FeMoSn (P6_3/mmc): setting the maximum atomic spin moment by biaxial strain in the (0001) plane

Sought here is the biaxial strain in the (0001) plane that gives FeMoSn (P6_3/mmc) a maximum atomic spin moment of 1.95 μB within 0.01 μB. The values come from PBEsol in VASP. At settings other than -3, -2, -1 and 0 %, no runs can be done.

First run: 0 %, giving 2.04 μB. With the first run at a limit of the range and its value too high, the remaining choices all lie on one side. The run at −2 % yields 1.97 μB. Following a straight line through the last two runs leads to about −2.6 %. At −3 %, nearest to that, the result is 1.92 μB. Closest to the target of 1.95 μB is −2 %, at 1.97 μB, but it still lies outside the tolerance, as does the other neighbouring setting. The two settings, −3 % and −2 %, bracket the target. A straight line between their results meets it at about −2.4 %.